Calculations with PET-OMat-S+D3(BJ) in UPET are used to find the biaxial strain in the (0001) plane at which the mean nearest-neighbour distance of Ga2TeSe (P3m1) is 2.510 Å, within 0.001 Å. Only the settings -1.6, -0.8, 0, +0.8 and +1.6 % are accessible to the calculations.

The first run, at 0 %, gives 2.516 Å. The current value is too high. It is known that stretching a crystal usually moves its atoms apart. The search therefore moves to −1.6 %, which yields 2.505 Å. From a linear estimate based on the last two runs, the target lies at about −0.87 %. The next run is therefore made at −0.8 %, the nearest available setting, and gives 2.511 Å. The result is within the tolerance, so the search is complete after three runs.